At which biaxial strain in the (001) plane does TiO2 (P4_2/mnm) have an in-plane stress of -3.81 GPa, to within 0.40 GPa? We address this with PBEsol calculations in the unnamed code. The set of possible settings was limited to -1, -0.5, +0.5 and +1 %.

Run one is at +0.5 %, with a result of 1.81 GPa. The value obtained so far is too high. Since more stretching needs more tensile stress, the search moves to -0.5 %. This run gives -1.88 GPa. By a linear estimate, the target lies at roughly -1.02 %. The run is made at -1 %, the nearest available setting. It returns -3.82 GPa. The result is within the tolerance. No further runs are needed.